This section determines the biaxial strain in the (110) plane at which Li6MgF8 (Fm-3m) has a band gap of 8.19 eV, to within 0.03 eV, using PBEsol calculations in Quantum ESPRESSO 7.5. Only a fixed set of settings could be run, namely -2, -1, 0, +1 and +2 %.

At −1 %, the first calculation yielded 8.45 eV. The result lay above the target, and with only one run the direction was unclear. A run at +1 % gave 8.26 eV. A straight line through the last two runs reaches the target at about +1.7 %. The nearest available setting is +2 %, and it gave 8.13 eV. The search ended without a match. The target of 8.19 eV falls between the results for the neighbouring settings +1 % and +2 %, but both lie outside the tolerance. I report +2 % as the closest, at 8.13 eV, and linear interpolation places the target near +1.5 %.